For SrRuO3 (Pnma), I searched for the biaxial strain in the (100) plane that sets its in-plane stress to −5.734 GPa, within 0.600 GPa, using r2SCAN in VASP 6.6.1. The settings available to me were limited to -2.4, -1.2, +1.2 and +2.4 %.

At −1.2 %, the result is −2.852 GPa. So far the value was too high. It is well established that more stretching needs more tensile stress, so the next setting to try was −2.4 %, and it gave −5.475 GPa. This falls within the tolerance, and I stopped there.